### A target maximum gap near the Fermi level among antimony-doped crystals

Among 9 antimony-doped crystals, we search for one with a maximum gap near the Fermi level of 0.96 eV within 0.04 eV, calculating each candidate separately with PBEsol in VASP 6.6.1. The table below lists the change in volume per atom of every candidate, taken from earlier calculations.

```
candidate,crystal structure,defect,change in volume (%)
Si9Ge,R3m,"Sb-doped, cell of 40 atoms",0.878
Al2CS,R3m,"Sb-doped, cell of 28 atoms",3.470
Mg2MnSe3,Immm,"Sb-doped, cell of 36 atoms",0.938
Al2GaIn2P5,R3m,"Sb-doped, cell of 30 atoms",1.792
CdP2,Pna2_1,"Sb-doped, cell of 24 atoms",3.086
Al5AsP4,I-4m2,"Sb-doped, cell of 30 atoms",2.418
MgGeN2,P3m1,"Sb-doped, +2% biaxial strain in the (0001) plane, cell of 36 atoms",0.655
SiGeSn2O8,Cmmm,"Sb-doped, cell of 24 atoms",1.780
Ga5BAs6,Pmm2,"Sb-doped, cell of 24 atoms",2.064
```

For antimony-doped crystals, earlier results show that a larger change in volume per atom mostly goes with a larger maximum gap near the Fermi level, and the choice of candidates followed this trend.

Sb-doped Ga5BAs6 is calculated first, with a result of 0.25 eV.

Too low, so a crystal with a larger change in volume per atom is tried: Sb-doped Al2CS, at 3.470 %, which gives 0.98 eV.

This crystal is therefore the one the search was looking for.